For AlAgS2 (P3m1), the question is which share of Al replaced by Ga yields a volume per atom of 18.659 Å³, within 0.030 Å³. The answer is sought through r2SCAN calculations performed with VASP 6.6.1. The admissible settings are limited to 0, 33.3, 66.7 and 100 %.

The first run, at 33.3 %, gives 18.490 Å³. The value falls short of the target, and one run alone does not indicate the direction of change. A second run at 66.7 % yields 18.673 Å³. This meets the target within the tolerance. The search concludes after two runs.